**Finding the share of Se replaced by S that gives Ga2AgAsSe2 (I-4m2) a chosen volume per atom**

Our goal: tune the share of Se replaced by S until the volume per atom of Ga2AgAsSe2 (I-4m2) comes to 25.23 Å³, to within 0.10 Å³. Each run is a PET-OMat-S calculation done in UPET. The settings we can run are 0, 25, 50, 75 and 100 %, and those are the only ones available to us.

The first run is at 100 %, and it gives 22.84 Å³. Starting at the edge of the available settings gave a value below what we want. Nothing lies past that edge, so the search can only continue inward, with 50 %. That run gives 23.98 Å³. Closer, but not there yet. Going further, to 25 %, gives 24.60 Å³.

The direction was right, the step was too small. So we continue to 0 % and get 25.24 Å³. This is close enough to 25.23 Å³, and we can stop after four runs. An interpolation between the runs suggests that exactly 25.23 Å³ is reached at about 0.4 %.